The aim is to find, among 9 crystals of four elements, one with an effective electron mass of 0.341 mₑ to within 0.030 mₑ. Each candidate was calculated in turn with LDA in SIESTA. The crystal structures had been relaxed beforehand with PBEsol. The table gives the band gap of each candidate, taken from earlier calculations.

| candidate | structure | band gap (eV) |
|---|---|---|
| BaSrTi2O6 | Pmm2 | 1.90 |
| Sc2Al2GaN5 | Imm2 | 2.48 |
| ScZnInO4 | R3m | 1.90 |
| Y2TaNbO8 | P1 | 2.63 |
| HfSi2Ge3N8 | Pm | 2.33 |
| Sr2ZrHfO6 | Amm2 | 3.43 |
| Al3Ga3In2N8 | Pm | 1.61 |
| ScInC3N6 | R3c | 2.61 |
| Cs2Ca2BrCl5 | Cmmm | 4.86 |

The choice is guided by earlier results for crystals of four elements: in these, a larger band gap usually comes with a larger effective electron mass.

First up is ScInC3N6: its effective electron mass comes out at 1.009 mₑ.

The result is above the target, so we moved to Al3Ga3In2N8, whose band gap is smaller at 1.61 eV. It gives 0.193 mₑ.

Too low. A larger band gap should help, so ScZnInO4 (1.90 eV) comes next, giving 0.259 mₑ.

From the last two runs, a linear estimate points to a band gap of about 2.26 eV. HfSi2Ge3N8, with 2.33 eV, is closest among the rest and yields 0.370 mₑ.

So this is the one, and the search is complete after four runs.